## Hf3N2 (R-3m): the volume per atom as a function of the share of Hf replaced by Zr

This search looks for the share of Hf replaced by Zr at which the volume per atom of Hf3N2 (R-3m) equals 14.418 Å³, with a tolerance of 0.030 Å³. The calculations are done with PBE in VASP 6.6.1. Calculations are available only at 0, 16.7, 66.7, 83.3 and 100 %.

At 100 %, the starting point, the result is 14.622 Å³. A value too high at the extreme setting leaves settings on one side only. Of these, 83.3 % comes next. Its result is 14.515 Å³.

The last two runs, joined by a straight line, meet the target near 68 %. Of the available settings, 66.7 % is closest. It gives 14.405 Å³. This is within the tolerance, and the search ends.